# The effective hole mass of crystals that contain zinc and the search for a match

This search runs through 15 crystals that contain zinc, one calculation at a time, until one has an effective hole mass of 0.292 mₑ, within 0.010 mₑ. All calculations use SCAN in GPAW 26.7.0. Previous calculations have established the band gap of every candidate. These values are collected in the following table.

| candidate | structure | band gap (eV) |
|---|---|---|
| KZnSb | P-6m2 | 0.54 |
| LiZnP | half-Heusler | 1.58 |
| LiZnAs | half-Heusler | 1.09 |
| CaZn2P2 | P-3m1 | 1.10 |
| KZnP | P-6m2 | 1.18 |
| KZnAs | P-6m2 | 0.62 |
| Zn4SeS3 | P-43m | 2.38 |
| Zn2TeSe | P3m1 | 0.95 |
| Zn2Be2SeS3 | P3m1 | 2.72 |
| Zn4TeSeS2 | P-42m | 1.60 |
| ZnBeS2 | P-4m2 | 3.51 |
| Zn4Te2SeS | P-42m | 1.39 |
| ZnCd3S4 | P-43m | 1.67 |
| Zn2TeS | P3m1 | 0.69 |
| Zn3TeSe2 | I-4m2 | 1.51 |

Earlier results for crystals that contain zinc show that those with a larger band gap mostly have a larger effective hole mass as well. This trend guides the choice among the candidates.

1. For Zn4Te2SeS, tried first, the effective hole mass is 0.250 mₑ.
2. To bring the value up toward the target, we take ZnCd3S4, with a larger band gap of 1.67 eV. Its result is 0.368 mₑ.
3. Joining the last two results with a straight line points to a band gap near 1.49 eV. The closest remaining candidate is Zn3TeSe2, at 1.51 eV, which yields 0.251 mₑ.
4. The last result lies below the target, which calls for a larger band gap. The candidate Zn4TeSeS2, at 1.60 eV, yields 0.297 mₑ.

With this, the target of 0.292 mₑ is met within the tolerance, and the search among the crystals is over.